## Which of the crystals that contain gallium has the wanted band gap

There are 10 crystals that contain gallium to choose from. We look for one with a band gap of 7.95 eV, within 0.20 eV, calculating one candidate at a time with HSE06 in VASP. Before these calculations, the structures were relaxed with PBE.

The following table gives the known mean atomic mass of each candidate.

| candidate | structure | mean atomic mass (u) |
|---|---|---|
| AlGaFe2F10 | C2/m | 28 |
| ScGaIn2O6 | P-6m2 | 44 |
| Rb2KGaF6 | Fm-3m | 39 |
| GaIn3Sb2As2 | P-4m2 | 101 |
| AlGa3In4N8 | Pm | 50 |
| AlGa5As6 | P31m | 69 |
| Ga4BiSb3 | P-43m | 107 |
| Al4GaSb5 | R3m | 79 |
| Lu4Al3GaO12 | R3 | 52 |
| Ga2In3Sb2P3 | Cm | 82 |

Among crystals that contain gallium, a higher mean atomic mass has in earlier results mostly gone together with a smaller band gap. The search draws on this tendency.

For Lu4Al3GaO12, the first candidate, the calculation yields 5.58 eV. This is too low, so a crystal with a lower mean atomic mass comes next. It is Rb2KGaF6, with a mean atomic mass of 39 u, and it gives 8.08 eV. With this result the target is met within the tolerance. This crystal is the answer, and the search took two runs.